This section follows a search for the strain along [0001] under uniaxial stress that gives Li8PbO6 (R-3) a band gap of 2.983 eV, within 0.010 eV, the band gap being calculated with r2SCAN in GPAW 26.7.0. It should be said that the structures were not relaxed in these calculations but had been relaxed beforehand with PBEsol. The calculations, however, can be carried out only at the settings -1.6, -0.8, 0, +0.8 and +1.6 %, and the answer must therefore be sought among these values.

The first run, at 0 %, gives 3.075 eV. The result exceeds the target. With only one run it is not yet known which way the setting should change, so a second run follows at +0.8 %, and it yields 3.013 eV. The last step went the right way but not far enough, so the next run goes further, to +1.6 %. It gives 2.950 eV. The search ends without a setting that meets the tolerance. The neighbouring settings +0.8 % and +1.6 % give results on either side of 2.983 eV, but neither lies close enough to it. The nearer of the two is +0.8 %, with 3.013 eV, and a straight line between the two results reaches 2.983 eV at about +1.18 %.